Using HSE06 in the unnamed code, we determined the pressure required for the volume per atom of BeSe (NiAs type) to equal 14.04 Å³ within 0.05 Å³. Runs are available at 0, 2, 4, 6 and 8 GPa and at no other settings.

The first calculation, at 8 GPa, gave 13.58 Å³.

The current result was too low, and given that pressure lowers the volume per atom, the appropriate next setting was 4 GPa. This run returned 14.05 Å³.

With this value inside the tolerance, the search was concluded.

By interpolation, the precise value of 14.04 Å³ corresponds to about 4.09 GPa.